Which biaxial strain in the (001) plane gives Ba2LaCu3O7 (Pmmm) a strain normal to the plane of 2.6 % within 0.2 %? Runs with r2SCAN in VASP 6.6.1 answer this. The available settings are limited to -3, -1.5, +1.5 and +3 %.

Starting at -1.5 %, the result is 1.3 %. The result is too low, and a crystal that is stretched in a plane usually gets thinner across it. The search therefore continues with -3 %, giving 2.6 %. That matches 2.6 % within tolerance, and the search stops here, after two runs.